Which biaxial strain in the (001) plane gives LaYAl2O6 (I-42m) the strain normal to the plane I wanted

I wanted to find the biaxial strain in the (001) plane at which LaYAl2O6 (I-42m) has a strain normal to the plane of −1.2 %, give or take 0.2 %, and used SevenNet-0 in SevenNet to get there. My runs are limited to -3, -1.5, +1.5 and +3 %, with nothing in between.

At −3 % the first calculation gives 2.6 %.

So far the value is too high. We know that a crystal that is stretched in a plane usually gets thinner across it, so the next setting I tried was +1.5 %. It gave −1.1 %.

That meets the target within the tolerance, after two runs.